# Search for a specified band gap among crystals that contain phosphorus

The task is to identify which of 12 crystals that contain phosphorus has a band gap of 0.59 eV, within 0.05 eV. The band gap is calculated for one candidate at a time with LDA in VASP. All crystal structures had been relaxed with r2SCAN before the present calculations were made.

The mean atomic mass of each candidate is already known and is listed below.

```
candidate,mean atomic mass (u)
Sr3Si2P4 (C2/c),49
In8As5P3 (Pm),87
MoP (P6_3/mmc),63
MgSiP2 (I-42d),29
Al4GaAsP4 (R3m),38
GaIn2P3 (P3m1),65
Ta2ReMoP4 (P3m1),96
Ag3PO4 (Pnma),52
In3AsPN (P3m1),77
MgCdSi2P4 (I-4),40
In2AsP (R3m),84
CaMgSi2P4 (I-4),31
```

Previous results for crystals that contain phosphorus suggest that a higher mean atomic mass is mostly accompanied by a smaller band gap. The next candidate is chosen on this basis.

1. Starting with In2AsP, the calculation yields a band gap of 0.00 eV.
2. The result lies below the target, so MoP is taken next because of its lower mean atomic mass of 63 u. It gives 0.00 eV.
3. With the result too low, a candidate with a lower mean atomic mass is selected, namely Al4GaAsP4 at 38 u. It yields 1.30 eV.
4. A linear estimate from the last two results places the target near a mean atomic mass of 52 u. The closest remaining candidate is Ag3PO4, at 52 u. Its result is 0.16 eV.
5. From a straight line through the previous two results, the target should lie at a mean atomic mass of about 47 u. The nearest remaining crystal, Sr3Si2P4 at 49 u, gives 0.88 eV.

The search is closed without a match. Based on the results obtained and the rule used to guide the search, the desired crystal should have a mean atomic mass between 49 u and 52 u, but none of the remaining candidates falls in that range. The closest result was that of Sr3Si2P4, at 0.88 eV.